# Search over pressure for a set mean nearest-neighbour distance of TaPb2BiO6 (P4/mmm)

TaPb2BiO6 (P4/mmm): which pressure gives a mean nearest-neighbour distance of 2.200 Å, to within 0.002 Å? Calculations with PBEsol in VASP should answer this. Possible settings for the runs: 0, 2, 4, 6 and 8 GPa only.

First run at 2 GPa: 2.215 Å. As the value is too high and pressure usually brings the atoms closer together, the search moves to 6 GPa. This gives 2.200 Å. That meets the target of 2.200 Å within tolerance. No further runs needed.